Among 10 crystals with the cubic perovskite structure, we searched for one with a lattice parameter a of 4.04 Å, within 0.08 Å, calculating one candidate at a time with GPAW at the PBE level.

For every candidate, the mean atomic mass was available beforehand and is given below.

| candidate | mean atomic mass (u) |
|---|---|
| SrTiO3 | 37 |
| SrNbO3 | 46 |
| CaTiO3 | 27 |
| KPbBr3 | 97 |
| LaFeS3 | 58 |
| CsSnCl3 | 72 |
| BaTiO3 | 47 |
| CsPbF3 | 79 |
| RbSnBr3 | 89 |
| SrGeO3 | 42 |

Among crystals with the cubic perovskite structure, a higher mean atomic mass has mostly gone with a larger lattice parameter a in earlier results, and the choice of candidates is guided by this.

We began with CaTiO3, whose lattice parameter a comes out as 3.89 Å. Being too low, this led us to a candidate with a higher mean atomic mass, namely SrTiO3 (37 u), for which the calculation gives 3.94 Å. On a linear estimate, the target should be met at a mean atomic mass near 57 u. LaFeS3, with a mean atomic mass of 58 u, is the nearest of the remaining crystals and gives 4.59 Å. A linear estimate from the last two results places the target near a mean atomic mass of 40 u. The closest remaining candidate is SrGeO3, with 42 u. It gives 3.86 Å. On a linear estimate from the two most recent results, the target corresponds to a mean atomic mass near 46 u. The closest remaining candidate is SrNbO3, at 46 u. Its result is 4.06 Å. This matches the target of 4.04 Å within the tolerance, so this crystal is the one in question.